Control of the in-plane stress of Au8SO3 (P-42m) by biaxial strain in the (001) plane

Calculations with PBEsol in Quantum ESPRESSO 7.5 were used to find the biaxial strain in the (001) plane at which Au8SO3 (P-42m) has an in-plane stress of -0.21 GPa, within 0.02 GPa. Runs can be performed at -1.6, -0.8, +0.8 and +1.6 %, and at no other setting.

The first run, at -0.8 %, gave -0.12 GPa.

So far the result is too high. It is known that more stretching needs more tensile stress. The search therefore moves to -1.6 %. There the value is -0.21 GPa.

This meets the tolerance. In total, the search required two runs.